### Tuning the volume per atom of Al3AsPN (P3m1) through the strain along [0001] under uniaxial stress

The volume per atom of Al3AsPN (P3m1) is to be brought to 17.30 Å³, within 0.02 Å³, by choice of the strain along [0001] under uniaxial stress. Runs at several settings are calculated with PET-OMat-S+D3(BJ) in UPET. Only the settings -2.4, -1.2, 0, +1.2 and +2.4 % can be used for the runs.

A first run at 0 % gives 17.37 Å³.

It is known that stretching a crystal usually gives it more volume. With the current value too high, the search was therefore moved to -1.2 %, which gave 17.30 Å³.

The search ends at -1.2 %, where 17.30 Å³ is obtained, after two runs.